# Search among crystals of three elements for a target minimum direct gap

To find which of 11 crystals of three elements reaches a minimum direct gap of 1.58 eV within 0.09 eV, we ran r2SCAN calculations in the unnamed plane-wave code, one candidate at a time. Earlier calculations had given the formation energy for every candidate, as shown in the following table.

| candidate | structure | formation energy (eV/atom) |
|---|---|---|
| SiGe8Sn | Cm | 0.029 |
| LiAuO | Fddd | −0.994 |
| Al2AsP | Pmn2_1 | −0.686 |
| GaInO3 | R32 | −1.905 |
| SrZnO2 | Cmcm | −2.319 |
| AlAgSe2 | P3m1 | −0.646 |
| Sr6SnO8 | Fm-3m | −2.793 |
| PtSnS4 | Imma | −0.510 |
| Zn2GeO3 | P3m1 | −1.243 |
| Zr3HfS8 | I-42m | −1.593 |
| Y2InN3 | P-3m1 | −1.298 |

We used a trend from earlier results for crystals of three elements: those with a higher formation energy mostly have a smaller minimum direct gap.

For SrZnO2, the first candidate, the result was 2.71 eV.

Too high. The next candidate, Y2InN3, had a higher formation energy of −1.298 eV/atom and came out at 2.36 eV.

The value was above the target. We moved to a higher formation energy and took PtSnS4 (−0.510 eV/atom), which gave 1.40 eV.

Joining the last two results by a straight line gave a formation energy of about −0.658 eV/atom. We took AlAgSe2, the nearest remaining candidate at −0.646 eV/atom, and got 1.59 eV.

The result was within the tolerance, and the search ended with this crystal.